We searched 12 crystals of space group P3m1 that contain nitrogen for one with a density of 5.3 g/cm³, within 0.2 g/cm³, computing the density of each candidate in turn with LDA in VASP.

For each candidate the mean atomic mass was known beforehand, as the table shows.

| candidate | mean atomic mass (u) |
|---|---|
| InFeAsN | 65 |
| ScAlN2 | 25 |
| Ga3AlN4 | 37 |
| YScGaN3 | 41 |
| AlGaIn4P3N3 | 58 |
| Al2InN3 | 35 |
| Al3In3As2N4 | 53 |
| Al6As5N | 46 |
| Y2Al3GaN6 | 34 |
| HfTi2CN2 | 52 |
| VMoN2 | 44 |
| HfTaAlN3 | 71 |

Earlier results for crystals of space group P3m1 that contain nitrogen show that those with a higher mean atomic mass mostly have a higher density, which guides the choice among these candidates. The search began with InFeAsN, with a result of 7.1 g/cm³. The value is above the target, and the next candidate therefore has a lower mean atomic mass. For Al3In3As2N4, with 53 u, the result is 5.4 g/cm³. The result falls within the tolerance, so this is the crystal the search was looking for.